Finding the thickness of a film with (110) faces at which Hf2TiC3 (I4/mmm) reaches a target surface energy

At which thickness of a film with (110) faces does the surface energy of Hf2TiC3 (I4/mmm) reach 1.893 J/m², within 0.004 J/m²? We answer this with PET-MAD-S 1.6 calculations in UPET. The settings you can choose from are 4.5, 6.8, 9 and 11.3 Å, and nothing in between can be run.

The first run, at 11.3 Å, gives 1.811 J/m². Our first run sat at the end of the range of settings, and its value came out too low. Only settings on one side remain, so we try 9 Å next, which gives 1.828 J/m². We are closer now, but still short of the target. Going further to 6.8 Å gives 1.861 J/m². This is an improvement, but not yet enough, so we continue to 4.5 Å and get 1.895 J/m². This meets the target: at 4.5 Å the result is 1.895 J/m², after four runs in total.